The band gap of AlAs (zinc blende) is to be brought to 1.23 eV, within 0.01 eV, by choice of the pressure. Runs at several settings are calculated with PBEsol in Quantum ESPRESSO. The runs are restricted to 0, 1.5, 3, 4.5 and 6 GPa.

The first run is made at 0 GPa, and 1.33 eV is obtained. Too high a value was returned by the first run, made at an extreme setting. This left settings on a single side, of which 1.5 GPa was taken next. It gave 1.30 eV. A straight line through the last two runs reaches the target at about 5.0 GPa. The nearest available setting, 4.5 GPa, gives 1.23 eV. Since the tolerance is satisfied, the search stops at this point, after three runs.